**Crystals of space group Fm-3m with a chosen transverse speed of sound**

This entry searches 13 crystals of space group Fm-3m for one with a transverse speed of sound of 3.1 km/s, within 0.1 km/s. Each candidate is calculated in turn with SevenNet-0 in SevenNet. To guide the choice, the mean atomic mass is known for all candidates:

| candidate | mean atomic mass (u) |
|---|---|
| MnW3 | 151.6 |
| SrTi2PbO6 | 48.7 |
| Ba2TiPbO6 | 62.6 |
| BaSrZr2O6 | 50.3 |
| Ca6TiO8 | 27.8 |
| CaSb2O6 | 42.2 |
| CaTa2O6 | 55.3 |
| K2TaNbO6 | 44.8 |
| BaSrNb2O6 | 50.7 |
| BaSrTa2O6 | 68.3 |
| BaCaSn2O6 | 51.1 |
| Ba2TaSnO6 | 67.0 |
| Cs2ScInF6 | 54.0 |

In earlier results for crystals of space group Fm-3m, the ones with a higher mean atomic mass mostly had a lower transverse speed of sound. This serves as a guide for the search. The first crystal calculated is BaCaSn2O6. Its transverse speed of sound is 3.7 km/s. Since the result is above the target, a crystal with a higher mean atomic mass comes next. BaSrTa2O6, at 68.3 u, gives 3.0 km/s. That matches 3.1 km/s within the tolerance, so this crystal is the one sought, found after two runs.